Calculations with PBE in CP2K 2026.2 are made for one candidate after another, to find which of 11 crystals that contain niobium has a formation energy of -1.4590 eV/atom within 0.0700 eV/atom.

For each candidate, previous calculations provide the mean nearest-neighbour distance, as shown below.

| candidate | structure | mean nearest-neighbour distance (Å) |
|---|---|---|
| LuNbC2 | R-3m | 2.290 |
| HfNbSe4 | P-4m2 | 2.657 |
| ZrHf3Nb2C3N3 | Pm | 2.236 |
| TaNbC2 | Imm2 | 2.273 |
| Sr2HfNbO6 | P4/mmm | 2.218 |
| TaNbBi2O8 | Pm | 2.058 |
| Hf2Ta2NbC5 | Imm2 | 2.246 |
| ZrTiNb2N4 | C2/m | 2.176 |
| NbCuO3 | R-3c | 2.000 |
| Nb4N5 | I4/m | 2.124 |
| LiTaNbHO6 | R3 | 1.762 |

Among crystals that contain niobium, a larger mean nearest-neighbour distance has in earlier results mostly gone with a higher formation energy. The search makes use of this.

The calculation for HfNbSe4, the first candidate, gives a formation energy of -0.7077 eV/atom.

As the value is above the target, TaNbC2 is tried next, having a smaller mean nearest-neighbour distance (2.273 Å). It yields -0.2382 eV/atom.

Against the rule of thumb, TaNbC2 lies further from the target. Other factors besides the mean nearest-neighbour distance evidently play a part, and the search goes on. As the value is above the target, NbCuO3 is tried next, having a smaller mean nearest-neighbour distance (2.000 Å). It yields -1.8343 eV/atom.

A linear estimate places the target at a mean nearest-neighbour distance of about 2.064 Å. Among the remaining candidates, TaNbBi2O8 is nearest with 2.058 Å, and its result is -1.9126 eV/atom.

With TaNbBi2O8, the value moved the wrong way, despite the guide. The mean nearest-neighbour distance does not account for everything, and further candidates are calculated. Since the result is too low, ZrTiNb2N4 is chosen next for its larger mean nearest-neighbour distance of 2.176 Å. The result is -1.4201 eV/atom.

The crystal therefore meets the requirement, and the search stops after five runs.